Task: tune the pressure until SrTi2PbO6 (Pmm2) has a lattice parameter c of 3.8906 Å, within 0.0100 Å. All runs are PBE in VASP. The available settings are limited to 0, 4, 8, 12 and 16 GPa, and the answer must be sought among these.

The first run, at 0 GPa, gives 4.7219 Å.

The value so far is too high. Since pressure usually shortens the lattice parameters, the next run uses 8 GPa, which gives 3.9372 Å.

Right direction, not far enough yet. Next is 12 GPa: 3.8913 Å.

Close enough to 3.8906 Å, so we're done.